## The in-plane stress of La2PN (R-3m) as a function of biaxial strain in the (0001) plane

Using PBE in the unnamed code, we search for the biaxial strain in the (0001) plane at which La2PN (R-3m) has an in-plane stress of -1.283 GPa, to within 0.200 GPa. Calculations are available only at -1, -0.5, +0.5 and +1 %.

The calculation at +1 %, the starting point, gives 1.582 GPa.

The value so far is too high. Since more stretching needs more tensile stress, the next run used +0.5 %, which gave 0.799 GPa.

A straight line through the two most recent points meets the target near -0.83 %. The run at -1 %, the nearest possible setting, yields -1.642 GPa.

The runs at -1 % and +0.5 % enclose the target. We therefore choose -0.5 %, between them, which gives -0.814 GPa.

Between -1 % and -0.5 %, two adjacent settings, the result passes through -1.283 GPa without either run falling within the tolerance. The search thus ends without a match. The nearest result, -1.642 GPa, belongs to -1 %, and interpolation places the target at about -0.78 %.